The search covers 12 crystals of space group R-3m, looking for one with a maximum zone-centre phonon frequency without LO shift of 491 cm⁻¹, within 10 cm⁻¹. Each candidate is calculated separately with MACE-MPA-0 in MACE. Earlier calculations supply one number per candidate, the mean nearest-neighbour distance:

```
candidate,mean nearest-neighbour distance (Å)
Lu2BiP,2.85
Sr2HgB2O6,1.72
Zr2AlRh4Sb,2.66
Li2ScTaCo4,2.49
In3AgO2,2.17
CuAg,2.75
Mg2AsBr,2.76
Cr7Mo6,2.52
NiAgO2,2.01
Cs4TiSnI12,3.16
CdPb6Se7,3.06
Mg3Cu2O5,2.12
```

Earlier results for crystals of space group R-3m show that those with a larger mean nearest-neighbour distance mostly have a lower maximum zone-centre phonon frequency without LO shift. This guides the choice of the next candidate.

We begin with CdPb6Se7. Its maximum zone-centre phonon frequency without LO shift comes out as 175 cm⁻¹.

The result lies below the target. We move to a crystal with a smaller mean nearest-neighbour distance, Cr7Mo6 (2.52 Å), and get 205 cm⁻¹.

The value falls short, which calls for a smaller mean nearest-neighbour distance. Next comes NiAgO2, with 2.01 Å, and it yields 495 cm⁻¹.

The value lies within the tolerance, which makes this crystal the answer to the search.